## Searching among crystals of space group Pnma that contain phosphorus for a target formation energy

The question is which of 8 crystals of space group Pnma that contain phosphorus reaches a formation energy of −0.5570 eV/atom, to within 0.0900 eV/atom. Each candidate is calculated in turn using r2SCAN in GPAW 26.7.0. The candidates and their known mean atomic masses are listed in the table.

| candidate | mean atomic mass (u) |
|---|---|
| CsKPO3F | 38.6 |
| CoP | 45.0 |
| AgPSe | 72.6 |
| WP | 107.4 |
| K2PO3F | 25.2 |
| CoWP | 91.2 |
| CuPSe | 57.8 |
| AlSiP3 | 29.6 |

Among crystals of space group Pnma that contain phosphorus, a higher mean atomic mass has mostly come with a higher formation energy in earlier results. The search used this to decide which candidate to try. We start with CuPSe, which gives a formation energy of −0.1847 eV/atom. Since the value is too high, the next candidate is CoP, with a lower mean atomic mass of 45.0 u. Its result is −0.5021 eV/atom. This is within the tolerance, and the search ended after two runs with this crystal.